**The biaxial strain in the (0001) plane at which Si3Ge2Sn2C3 (R3m) reaches a target mean nearest-neighbour distance**

The task is to set the biaxial strain in the (0001) plane so that the mean nearest-neighbour distance of Si3Ge2Sn2C3 (R3m) is 2.0955 Å, give or take 0.0010 Å. We use PBEsol calculations in VASP. Only the following settings are possible for the runs: -2, -1, 0, +1 and +2 %.

The first run is at +2 %. It gives 2.1058 Å.

The result was too high, so the setting had to change. From physics, stretching a crystal usually moves its atoms apart. This points to 0 %, which gave 2.0961 Å. This is within the tolerance, and the search is finished.